# Screening of crystals that contain carbon by minimum direct gap

Candidates: 10 crystals that contain carbon. Wanted: a minimum direct gap of 2.281 eV, tolerance 0.060 eV. The minimum direct gap is computed candidate by candidate with HSE06@PBE in GPAW 26.7.0. Structures come from an earlier relaxation with PBE. Already available for all candidates: the mean atomic mass.

| candidate | structure | mean atomic mass (u) |
|---|---|---|
| Rb4Si2GeCS2 | Cm | 55 |
| NbAlC2 | P6_3mc | 36 |
| ZrZnSeC | P3m1 | 62 |
| HfSi4C5 | Cm | 35 |
| SiC | P-6m2 | 20 |
| Al4C3 | R-3m | 21 |
| BaC2 | R-3m | 54 |
| GeSnC2 | P3m1 | 54 |
| Si3PbC4 | P3m1 | 42 |
| Al2CS | R3m | 25 |

Guide for this search: among crystals that contain carbon, those with a higher mean atomic mass mostly have a smaller minimum direct gap. This comes from earlier results. First: NbAlC2. Result: 1.966 eV. The result is below the target. Al2CS has a lower mean atomic mass (25 u) and is tried next. It gives 2.782 eV. Drawing a straight line through the last two results gives a mean atomic mass of about 32 u. HfSi4C5, at 35 u, is the nearest candidate left. Its result is 2.269 eV. This is the crystal the search was for. The search ends.